Which of 8 crystals of space group P6_3mc has a maximum zone-centre phonon frequency without LO shift of 192.61 cm⁻¹, to within 20.00 cm⁻¹? Candidates are calculated one after another with PBE in Quantum ESPRESSO 7.5.

For each candidate, the mean nearest-neighbour distance is available from earlier work and appears in the table below.

```
candidate  mean nearest-neighbour distance (Å)
NbMoCN                                  2.1931
BaIn2SbP                                2.9036
HgS                                     2.5970
ZrSi2C3                                 1.9468
CdS                                     2.5699
ZnTe                                    2.6736
CdHClO                                  1.7553
ZnS                                     2.3552
```

The search is guided by earlier results for crystals of space group P6_3mc: in these, a larger mean nearest-neighbour distance is mostly accompanied by a lower maximum zone-centre phonon frequency without LO shift.

The initial calculation, for CdS, returns 280.94 cm⁻¹. With the value too high, HgS is chosen next for its larger mean nearest-neighbour distance of 2.5970 Å. The calculation returns 264.99 cm⁻¹. That is too high, so the next candidate has a larger mean nearest-neighbour distance: ZnTe, at 2.6736 Å. It gives 189.19 cm⁻¹. The result is within the tolerance, and the search ends with this crystal.